Which of 11 crystals of space group P3m1 has a bulk modulus of 104.78 GPa, within 7.00 GPa? The bulk modulus is calculated with MACE-MPA-0 in MACE 0.3.16 for one candidate at a time. The table below lists the mean nearest-neighbour distance of every candidate, taken from earlier calculations.

| candidate | mean nearest-neighbour distance (Å) |
|---|---|
| Ga2BiAs | 2.574 |
| Hf2Ge3SnO9 | 2.021 |
| CdCu3O4 | 1.995 |
| YCuTeO | 2.281 |
| NbSiN2 | 1.852 |
| CuAgIrRu | 2.660 |
| W3MoB8 | 1.942 |
| GaIn3As2N2 | 2.291 |
| ZrTiVN3 | 2.135 |
| Si5Ge5C2 | 2.165 |
| AlGa4InP6 | 2.407 |

The choice relies on earlier results for crystals of space group P3m1: where the mean nearest-neighbour distance is larger, the bulk modulus is mostly lower.

1. The search begins with YCuTeO, which gives 61.39 GPa.
2. Below target. Si5Ge5C2, whose mean nearest-neighbour distance is smaller at 2.165 Å, gives 85.99 GPa.
3. The last two results, joined by a straight line, place the target near a mean nearest-neighbour distance of 2.076 Å. Hf2Ge3SnO9, with 2.021 Å, is closest of those left. Result: 107.97 GPa.

This is the crystal that was sought. The search ends.